### Searching crystals of three elements for a given band gap

The aim is a crystal with a band gap of 5.1 eV, within 0.3 eV, chosen from 10 crystals of three elements. Candidates are calculated one by one with HSE06 in the unnamed plane-wave code. I should add that the structures themselves were relaxed earlier with LDA, not with the method used for these values. Each candidate comes with a known mean atomic mass, given in this table.

```
candidate         mean atomic mass (u)
ScInO3 (R-3)                     41.55
ScAlO3 (R-3)                     23.99
MgSiO3 (R-3)                     20.08
MgGeO3 (R-3)                     28.99
ZrHfO4 (P-4m2)                   55.62
NaGaO2 (P3m1)                    31.18
MgSnO3 (R-3)                     38.20
MgSn5Se6 (Cmm2)                  90.97
CdNiS2 (Fd-3m)                   58.81
VMoN2 (P6_3/mmc)                 43.73
```

For crystals of three elements, I know from earlier results that the band gap mostly falls as the mean atomic mass rises. Where I need a smaller band gap, I pick a candidate whose mean atomic mass is higher.

I start with MgSiO3, whose band gap comes out at 8.5 eV.

Since the value lies above the target, I choose a crystal with a higher mean atomic mass. This is ScInO3 (41.55 u), which gives 5.1 eV.

The result lies within the tolerance of the target, which makes this the crystal I wanted.